### Screening crystals that contain molybdenum for a given volume per atom

Using the unnamed code with HSE06, we calculate the volume per atom of one candidate at a time until one of the 16 crystals that contain molybdenum comes within 0.3 Å³ of 12.8 Å³.

We do know one thing in advance: the mean atomic mass of each candidate, listed below.

| candidate | mean atomic mass (u) |
|---|---|
| V3MoN4 (P-6m2) | 38 |
| NbMoSi (P-62m) | 72 |
| Mo3Si (Pm-3n) | 79 |
| Mo3N (P6_322) | 75 |
| HfTaMo4 (Cmmm) | 124 |
| GaMo2C (P6_3/mmc) | 68 |
| Mo3Sn (Pm-3n) | 102 |
| NbW4Mo (C2/m) | 154 |
| TiTa4Mo (C2/m) | 145 |
| MoGe (P2_13) | 84 |
| MoN (P6_3mc) | 55 |
| TaW2Mo (Heusler) | 161 |
| Pd8Mo (I4/mmm) | 105 |
| NbWMo2 (F-43m) | 117 |
| TiAl4Mo (Amm2) | 42 |
| Al5Mo (P6_322) | 38 |

We can use what is known about crystals that contain molybdenum. In earlier results, those with a higher mean atomic mass mostly had a larger volume per atom, and we choose the next candidate accordingly.

The search starts at NbWMo2, and the volume per atom we obtain is 16.0 Å³. To bring the result down, we pick a crystal with a lower mean atomic mass, namely GaMo2C at 68 u. The calculation gives 13.1 Å³. This result agrees with 12.8 Å³ within the tolerance, and the search ends with this crystal after two runs.